Calculations with vdW-DF-cx in SIESTA are used to find the biaxial strain in the (0001) plane at which VSbS4 (P3m1) has a maximum atomic spin moment of 1.14 μB, to within 0.01 μB. Relaxation of the structures had been carried out beforehand with PBE+D3(BJ). Calculations are available for -3, -2, -1 and 0 % only.

Starting at 0 %, a value of 1.22 μB is obtained. The first run was made at the extreme setting and gave a value that is too high, so only settings on one side remain. The next run, at -2 %, gives 1.14 μB. The target is thus met within the tolerance after two runs.